# A search among single layers for a chosen effective electron mass

The task here is to find, among 15 single layers, a crystal whose effective electron mass is 0.49 mₑ within 0.05 mₑ. Each candidate is calculated in turn with PBE+D3(BJ) in Quantum ESPRESSO. Earlier calculations provide the minimum direct gap of every candidate. These values are collected in the following table.

```json
[
  {"candidate": "CaH2O2", "minimum direct gap (eV)": 3.705},
  {"candidate": "Bi2TeSe2", "minimum direct gap (eV)": 1.307},
  {"candidate": "Bi2Se3", "minimum direct gap (eV)": 1.315},
  {"candidate": "Sb2IBrO2", "minimum direct gap (eV)": 1.922},
  {"candidate": "Bi2Sb4Te3Se6", "minimum direct gap (eV)": 1.133},
  {"candidate": "GaB3AsN3", "minimum direct gap (eV)": 0.745},
  {"candidate": "Bi2Sb4Te6Se3", "minimum direct gap (eV)": 1.044},
  {"candidate": "PbI2", "minimum direct gap (eV)": 2.928},
  {"candidate": "Al2Cu2Bi2S3Cl8", "minimum direct gap (eV)": 1.354},
  {"candidate": "HgPbTe2", "minimum direct gap (eV)": 0.539},
  {"candidate": "CdHgBr4", "minimum direct gap (eV)": 2.178},
  {"candidate": "AuI", "minimum direct gap (eV)": 1.956},
  {"candidate": "AlCl3", "minimum direct gap (eV)": 5.543},
  {"candidate": "LiIO4", "minimum direct gap (eV)": 2.889},
  {"candidate": "MgI2", "minimum direct gap (eV)": 4.076}
]
```

For single layers, earlier results indicate that the effective electron mass is mostly larger where the minimum direct gap is larger. The choice of candidates follows this trend.

1. The search opens with Bi2Sb4Te3Se6, which gives 0.10 mₑ.
2. Too low. Following the rule of thumb, we move to a larger minimum direct gap and calculate CdHgBr4 (2.178 eV), which gives 0.47 mₑ.

With 0.47 mₑ, CdHgBr4 lies within the tolerance, and the search ends after two runs.